Calculations with G0W0@PBE in VASP were used to find the share of Ga replaced by Al at which Ga2O3 (R-3c) has a band gap of 7.42 eV, within 0.20 eV. All structures used here had first been relaxed with PBEsol. Calculations are restricted to the settings 0, 25, 50, 75 and 100 %, and no others can be run.

A value of 8.84 eV was obtained from the first run, at 100 %. Since the first run already used an extreme setting and its value came out too high, the search could only continue in one direction. The next run was made at 75 %, which gave 7.36 eV. With this result the target of 7.42 eV is reached within the tolerance, and the search was ended after two runs. Exactly 7.42 eV would be obtained at about 76.0 %, as estimated by interpolation between the runs.